Density of Mg4ZnHgAs4 (P3m1) as a function of strain along [0001] under uniaxial stress

The aim is to find the strain along [0001] under uniaxial stress at which the density of Mg4ZnHgAs4 (P3m1) reaches 5.50 g/cm³, within 0.01 g/cm³. This is determined with PET-MAD-S 1.6+D3(BJ) calculations in UPET 0.3.1. Runs are available at -4.5, -3, -1.5 and 0 % and at no intermediate or further settings.

The first run, at 0 %, gives 5.38 g/cm³. It is known that stretching a crystal usually lowers its density. With the current value too low, this points to -3 % as the next setting. The run gave 5.47 g/cm³. A linear estimate from the last two results gives about -4.0 %. The closest setting that can be used is -4.5 %, and it gives 5.52 g/cm³. Neither -4.5 % nor -3 % gives a result within the tolerance, although 5.50 g/cm³ lies between the two, and no setting lies between them. Of the two, -4.5 % is closer, with 5.52 g/cm³. A linear estimate puts the target at about -3.9 %.

For reference, the runs described above are collected in the table below in the order in which they were made.

```
strain (%)  density (g/cm³)
0                      5.38
-3                     5.47
-4.5                   5.52
```